# Share of Se replaced by Te and the electron affinity of HfSeS (single layer)

The task is to find the share of Se replaced by Te at which the electron affinity of HfSeS (single layer) reaches 4.896 eV, within 0.009 eV. PBE calculations in GPAW 26.7.0 provide the answer. The crystal structures come from an earlier relaxation with PBEsol. The available runs cover 0, 33.3, 50, 83.3 and 100 % and no settings in between.

The first run, at 50 %, gives 4.949 eV. Too high. Since one point does not fix the direction, a second run at 33.3 % follows and yields 4.996 eV. The straight line through the two latest runs hits the target at about 69 %. We take 83.3 %, the nearest setting, and obtain 4.900 eV. This lies within the tolerance around the target of 4.896 eV, so the search stops after three runs.

The table below lists every run described above, in the order we made them.

```
share replaced (%)  electron affinity (eV)
50                                   4.949
33.3                                 4.996
83.3                                 4.900
```